**Density of TaNbMoP3 (R3) as a function of biaxial strain in the (10-10) plane**

The question is this. At what biaxial strain in the (10-10) plane does the density of TaNbMoP3 (R3) reach 8.36 g/cm³, within 0.01 g/cm³? We answer it with PBEsol calculations in VASP. Runs are only possible at -1.6, -0.8, 0, +0.8 and +1.6 %.

Run one, at 0 %, returns 8.51 g/cm³. So far the value is too high. Since stretching a crystal usually lowers its density, the search moves to +0.8 %. The result is 8.43 g/cm³. On a straight line through the last two results, the target lies at about +1.50 %. At +1.6 %, the nearest available setting, we get 8.36 g/cm³. That is close enough to 8.36 g/cm³. The search stops after three runs.

The following table gathers the runs just described. The order is that in which they were made.

```
strain (%),density (g/cm³)
0,8.51
0.8,8.43
1.6,8.36
```